## Locating a wanted elastic constant C12 among crystals that contain oxygen

Here the question is which of 10 crystals that contain oxygen reaches an elastic constant C12 of 74.31 GPa, within 4.00 GPa. We answer it by calculating one candidate after another with PBEsol in the unnamed code.

The table below collects the volume per atom of every candidate, taken from earlier calculations.

```json
[
  {"candidate": "NaBiO3 (R-3c)", "volume per atom (Å³)": 13.3},
  {"candidate": "MgSnO3 (R-3)", "volume per atom (Å³)": 11.3},
  {"candidate": "CuPdO2 (R-3m)", "volume per atom (Å³)": 10.9},
  {"candidate": "LaCuO2 (P6_3/mmc)", "volume per atom (Å³)": 17.7},
  {"candidate": "La2Mn2O7 (Fd-3m)", "volume per atom (Å³)": 12.0},
  {"candidate": "ZnSiO3 (R-3)", "volume per atom (Å³)": 9.0},
  {"candidate": "GeO2 (Pa-3)", "volume per atom (Å³)": 8.7},
  {"candidate": "GeSb2O6 (R3)", "volume per atom (Å³)": 13.5},
  {"candidate": "Cs6Br3ClO (R-3c)", "volume per atom (Å³)": 40.5},
  {"candidate": "MgSc3O (Pm-3m)", "volume per atom (Å³)": 17.5}
]
```

Among crystals that contain oxygen, a larger volume per atom mostly goes with a lower elastic constant C12, as earlier results show. The search uses this to pick candidates.

The first candidate is GeSb2O6, and its elastic constant C12 is 68.20 GPa.

Too low, so we pick a crystal with a smaller volume per atom. The choice is La2Mn2O7, at 12.0 Å³, which gives 139.57 GPa.

To bring the result down, the next candidate is NaBiO3, whose volume per atom of 13.3 Å³ is larger. It gives 71.54 GPa.

This matches the target of 74.31 GPa, and the search stops after three runs.